Which of 9 crystals of three elements has a volume per atom of 18.9 Å³, within 0.7 Å³? The volume per atom is calculated with PBEsol in VASP 6.6.1, one candidate at a time.

The following table gives the known mean atomic mass for every candidate.

| candidate | structure | mean atomic mass (u) |
|---|---|---|
| HfTiO4 | Cm | 48.39 |
| InCo2Sb | C2/m | 88.61 |
| Zn4CdTe5 | R3m | 101.19 |
| MgZnF4 | Cmmm | 27.61 |
| LiGaTe2 | R-3m | 82.97 |
| Ga2InN3 | C2/m | 49.38 |
| Al4CdPt | R-3m | 69.24 |
| V4GaS8 | F-43m | 40.77 |
| K2InAs | P6_3/mmc | 66.98 |

Earlier results hold a useful trend for crystals of three elements. Their volumes per atom mostly rise with their mean atomic masses, so a higher mean atomic mass points to a larger volume per atom, and this guides the choice.

We start with MgZnF4 and obtain 11.3 Å³.

This is too low, so the next candidate has a higher mean atomic mass: Ga2InN3, at 49.38 u. It gives 10.6 Å³.

The step to Ga2InN3 went the wrong way, contrary to the rule of thumb. The mean atomic mass is only part of the picture. Since the result is too low, we choose a crystal with a higher mean atomic mass. This is Al4CdPt, at 69.24 u. Its result is 18.6 Å³.

Its value matches the target of 18.9 Å³ within the tolerance, so this is the crystal we were looking for.